## Finding the number of layers at which ZnCl2 (P4_2/nmc) reaches a target electron affinity

The aim is to find the number of layers at which ZnCl2 (P4_2/nmc) has an electron affinity of 3.032 eV, to within 0.020 eV. The runs use HSE06@PBE in GPAW 26.7.0. The geometries used here had been relaxed with PBE+D3(BJ) first. The choice is limited to 1, 2, 3 and 5 layers. Settings in between can't be run.

At 2 layers, the result is 3.242 eV.

The value is above the target. To see which way the setting acts, we try 5 layers and get 3.398 eV.

That step went the wrong way, so the next run is on the other side, at 1 layer. It gives 3.025 eV.

That is within the tolerance, so the search stops here.